# The number of layers at which GeS2 (P4_2/nmc) attains a prescribed band gap

This section determines, by calculation with PBEsol+D3 in GPAW, the number of layers that gives GeS2 (P4_2/nmc) a band gap of 1.198 eV to within 0.020 eV. The structures used here are those obtained earlier by relaxation with PBE+D3(BJ). At settings other than 1, 2, 3 and 4 layers, no runs could be done.

Starting at 1 layer, one obtains 1.392 eV. Since the search began at an end of the range and the result there is too high, only one side of the range is left to examine. The calculation at 3 layers gives 1.114 eV. The target lies between the results at 1 layer and 3 layers. The next run is therefore at 2 layers, between the two, and gives 1.206 eV. The deviation from the target is now within the tolerance, and the search is concluded.